For CdPb3Te2Se2 (R-3m), we look for the share of Se replaced by S at which the lattice parameter c equals 14.473 Å to within 0.010 Å. Each run uses r2SCAN in VASP. Calculations can be done at 0, 33.3, 50, 83.3 and 100 % only, which sets the resolution of the answer.

The first run, at 100 %, gives 14.336 Å.
Run one was made at the edge of the available settings. Its value was too low, which leaves settings on one side only. Setting 50 % comes next and gives 14.467 Å.
That meets the target of 14.473 Å within the tolerance. The search ends after two runs.